Using PBEsol in Quantum ESPRESSO 7.5, we search for the pressure at which the density of NiPtSi2 (Pmn2_1) equals 10.01 g/cm³ within 0.03 g/cm³. Calculations can be run at 0, 3, 6, 9 and 12 GPa and at no other settings.

Starting at 0 GPa gives 9.58 g/cm³. So far the result is too low, and pressure raises the density. The search therefore moves to 6 GPa, giving 9.88 g/cm³. The last two runs, joined by a straight line, point to about 8.6 GPa. The nearest setting available is 9 GPa, which gives 10.01 g/cm³. This is within tolerance of the target, so the search ends.

All runs described above, in the order made:

| pressure (GPa) | density (g/cm³) |
|---|---|
| 0 | 9.58 |
| 6 | 9.88 |
| 9 | 10.01 |